## SnO2 (rutile): finding the biaxial strain in the (100) plane for a given minimum direct gap

Problem: at which biaxial strain in the (100) plane does the minimum direct gap of SnO2 (rutile) reach 3.17 eV, to within 0.02 eV? This is answered by calculations with GLLB-SC in GPAW 26.7.0. Before these calculations, the structures were relaxed with HSE06. The available settings are -0.75, 0, +0.75 and +1.5 %. Runs cannot be performed anywhere else.

We start at −0.75 % and obtain 3.38 eV. The first run, at the outermost setting, gave a value that is too high. With that, the search can only move in one direction. Next comes +0.75 %, with a result of 3.17 eV. That lies within the tolerance, and the search is complete after two runs.